## The maximum zone-centre phonon frequency without LO shift of crystals of two elements and the selection of a candidate

The question here is which of 12 crystals of two elements has a maximum zone-centre phonon frequency without LO shift of 224 cm⁻¹, within 10 cm⁻¹. The maximum zone-centre phonon frequency without LO shift is calculated for one candidate at a time with PET-MAD-S 1.6 in UPET 0.3.1.

Earlier calculations give the volume per atom of each candidate, as listed below.

```
candidate,volume per atom (Å³)
Mg2Sn (antifluorite),25.64
ZnS (P6_422),17.74
InPd (CsCl type),17.55
Al7Mo (Pm-3),15.70
Zr3Sn (I4/mmm),22.23
GaSb (I-4m2),23.44
PtSi (P2_13),14.94
Ta3Sb (Pm-3n),18.27
TiSi (Pnma),14.82
NbCu2 (P6_422),14.13
NbW5 (Cmmm),16.27
YAg (CsCl type),23.97
```

As earlier results for crystals of two elements show, those with a larger volume per atom tend to have a lower maximum zone-centre phonon frequency without LO shift, which serves as a guide in choosing candidates.

A first calculation for ZnS yields 337 cm⁻¹.

Too high a result points to a larger volume per atom, and Zr3Sn, at 22.23 Å³, is calculated next, yielding 220 cm⁻¹.

This meets the target: Zr3Sn gives 220 cm⁻¹, reached after two runs.